The question is which of 11 crystals that contain silicon has a minimum direct gap of 3.034 eV, within 0.200 eV. The minimum direct gap is calculated with LDA in PySCF, one candidate at a time. Before these calculations, the structures had been relaxed with a different method, PBE. Here are the candidates with their mean atomic mass, which is known beforehand.

| candidate | structure | mean atomic mass (u) |
|---|---|---|
| Si7PbC8 | P3m1 | 31.24 |
| Cs3La3Si2Br4 | Cc | 99.27 |
| Cs3La3Si2I4 | Cc | 114.94 |
| SiO2 | Fd-3m | 20.03 |
| Si7GeC8 | P3m1 | 22.83 |
| K2Si2Pb2O7 | P-3 | 50.83 |
| SiSn | zinc blende | 73.40 |
| SiGe | P3m1 | 50.36 |
| SiC | zinc blende | 20.05 |
| Si7SnC8 | P3m1 | 25.71 |
| SiC2 | P3m1 | 17.37 |

A rule of thumb from earlier work on crystals that contain silicon: where the mean atomic mass is higher, the minimum direct gap is mostly smaller. This guides the choice here. The calculation for SiO2, the first candidate, gives 5.936 eV. We are above the target, so I chose K2Si2Pb2O7, which has a higher mean atomic mass (50.83 u). The calculation gives 3.076 eV. So this crystal is the one, found after two runs.